To find which of 10 point defects in crystals that contain vanadium reaches a defect formation energy of 2.4 eV within 0.2 eV, the candidates are calculated one after another with VASP at the PBE level.

Previous calculations have established the maximum shift of a host atom for each candidate, and the table that follows gathers these results.

| candidate | crystal structure | defect | max. shift of a host atom (Å) |
|---|---|---|---|
| VWN2 | P6_3/mmc | W vacancy, cell of 31 atoms | 0.09 |
| Na3VH6O7 | R3 | Na vacancy, cell of 33 atoms | 0.40 |
| Hf2TiVO8 | P2/m | V-on-Hf antisite, cell of 24 atoms | 0.19 |
| VB2 | P6/mmm | N interstitial, cell of 25 atoms | 0.18 |
| Hf2VAlO8 | I-4 | V-on-Hf antisite (site 1 of 2), cell of 24 atoms | 0.21 |
| V3CN2 | P-3m1 | V vacancy (next to 6 N), cell of 23 atoms | 0.11 |
| MgV2O6 | C2/m | Mg-on-V antisite, cell of 27 atoms | 0.26 |
| LuVFeO4 | R3m | O vacancy (next to 3 Lu and 1 V), cell of 27 atoms | 0.16 |
| VNiSi | half-Heusler | Ni-on-V antisite, cell of 24 atoms | 0.10 |
| VCo2MoSi2 | P-4m2 | V-on-Mo antisite, cell of 24 atoms | 0.02 |

Among point defects in crystals that contain vanadium, earlier results indicate that a larger maximum shift of a host atom mostly goes together with a higher defect formation energy, which served as a guide in selecting the next candidate.

1. The search starts with the Mg-on-V antisite in MgV2O6, for which the calculation gives 6.9 eV.
2. Too high a result leads next to the W vacancy in VWN2, whose maximum shift of a host atom of 0.09 Å is smaller, and the calculation gives 0.5 eV.
3. Drawing a straight line through the two most recent results places the target at a maximum shift of a host atom of roughly 0.14 Å, which leads to the O vacancy in LuVFeO4 (0.16 Å) and a result of 6.2 eV.
4. On a linear estimate from the two latest results, the target corresponds to a maximum shift of a host atom of roughly 0.11 Å, so the V vacancy in V3CN2 (0.11 Å), the closest of those left, is calculated next and yields 1.6 eV.

In this case the search was unsuccessful. Its guiding rule and the data gathered indicate that the wanted crystal would have a maximum shift of a host atom between 0.11 Å and 0.16 Å. Because no untested candidate lies within that interval, the search stopped at this point, with the V vacancy in V3CN2's value of 1.6 eV as the nearest result.